Question: at which biaxial strain in the (001) plane does the mean nearest-neighbour distance of YGe3 (Cmcm) reach 2.587 Å, within 0.001 Å? Calculations with r2SCAN in the unnamed plane-wave code answer it. Runs are possible only at -3, -2, -1 and 0 %.

The first try uses -2 % and yields 2.593 Å. Because stretching a crystal usually moves its atoms apart, a value that is too high calls for a step toward -3 %. That run yields 2.587 Å. The value falls within the tolerance. No further run is needed.